### Finding the strain along [1-100] under uniaxial stress that gives VWMo2S8 (P-6m2) the transverse strain I want

To find the strain along [1-100] under uniaxial stress at which VWMo2S8 (P-6m2) has a transverse strain of -0.303 % (within 0.030 %), I ran a series of PBE+D3(BJ) calculations with VASP 6.6.1. The choice is restricted to -1.6, -0.8, +0.8 and +1.6 %, since those are the only settings at which runs can be made.

The first run, at -1.6 %, gives 0.298 %.

At this point the result is too high. We know that a crystal that is stretched in one direction usually shrinks across it, so the search moves to -0.8 %, and that run gives 0.148 %.

Following a linear estimate based on the last two runs, the target lies near +1.61 %. The nearest available choice, +1.6 %, gives -0.284 %.

That is within the tolerance of the target, so the search stops here.